We look for a crystal with a density of 3.210 g/cm³, allowing 0.100 g/cm³, among 15 crystals that contain sodium. One candidate at a time is calculated with PET-MAD-S 1.6 in UPET 0.3.1. Before the search begins, the mean atomic mass is already available for every candidate, as shown below.

```json
[
  {"candidate": "Na2Li2AgBr2Cl3 (Imm2)", "mean atomic mass (u)": 43},
  {"candidate": "Na3YBr6 (Fm-3m)", "mean atomic mass (u)": 64},
  {"candidate": "NaAs (P4/mmm)", "mean atomic mass (u)": 49},
  {"candidate": "NaSbO3 (R-3)", "mean atomic mass (u)": 39},
  {"candidate": "NaTaO3 (cubic perovskite)", "mean atomic mass (u)": 50},
  {"candidate": "NaLiSn4Cl10 (I422)", "mean atomic mass (u)": 54},
  {"candidate": "NaAuF4 (I4/mcm)", "mean atomic mass (u)": 49},
  {"candidate": "NaMoSO (R3m)", "mean atomic mass (u)": 42},
  {"candidate": "NaAg3I4 (P-43m)", "mean atomic mass (u)": 107},
  {"candidate": "Na2ScAgF6 (Fm-3m)", "mean atomic mass (u)": 31},
  {"candidate": "Na2S (antifluorite)", "mean atomic mass (u)": 26},
  {"candidate": "NaAgAs (P6_3/mmc)", "mean atomic mass (u)": 69},
  {"candidate": "NaTlTe2 (I-4m2)", "mean atomic mass (u)": 121},
  {"candidate": "NaSbF6 (R-3)", "mean atomic mass (u)": 32},
  {"candidate": "NaZnH3 (cubic perovskite)", "mean atomic mass (u)": 18}
]
```

For crystals that contain sodium, previous results suggest a simple guide: where the mean atomic mass is higher, the density is mostly higher as well. The candidates are picked with this in mind. The first calculation, for NaTaO3, gives a density of 6.807 g/cm³. Because this is too high, we try NaZnH3, which has a lower mean atomic mass (18 u), and obtain 3.120 g/cm³. This crystal is the one that was looked for, so the search ends here.